# Finding a crystal with a given density of states near the Fermi level among crystals of space group I-4m2

We want to find, among 11 crystals of space group I-4m2, one with a density of states near the Fermi level of 0.386 states/eV per atom, give or take 0.010 states/eV per atom. Candidates are calculated one after another with LAK in VASP. We already have the mean nearest-neighbour distances of all the candidates from earlier work:

```
candidate  mean nearest-neighbour distance (Å)
TaGe                                     2.609
AlSb2As3                                 2.659
Al5As2N3                                 2.058
GaSi                                     2.594
In5Sb3N2                                 2.536
AlIn2Sb2N                                2.507
GeSn                                     2.896
TaVO4                                    1.993
SiSn                                     2.781
TiSi                                     2.528
Zr2Ge2SnC                                2.447
```

In earlier work on crystals of space group I-4m2, the density of states near the Fermi level has generally been higher where the mean nearest-neighbour distance is larger, so we pick candidates with that in mind.

Starting with TaGe, the result is 0.507 states/eV per atom. This is above the target, so we move to a crystal with a smaller mean nearest-neighbour distance, namely Zr2Ge2SnC (2.447 Å), which gives 0.384 states/eV per atom. The result meets the target of 0.386 states/eV per atom, so this is the crystal we wanted.